Finding the biaxial strain in the (0001) plane that gives Zn2SeS (P6_3mc) a set density

Target: a density of 4.58 g/cm³ for Zn2SeS (P6_3mc), within 0.01 g/cm³. Calculations with Stillinger-Weber in LAMMPS search over biaxial strain in the (0001) plane. Runs can be made at 0, +1, +2 and +3 % and at no other settings.

A first calculation at 0 % yields 4.69 g/cm³. It is known that stretching a crystal usually lowers its density. With the current value too high, the next setting is +2 %, giving 4.58 g/cm³. That is close enough to 4.58 g/cm³, within tolerance, so no further run is made.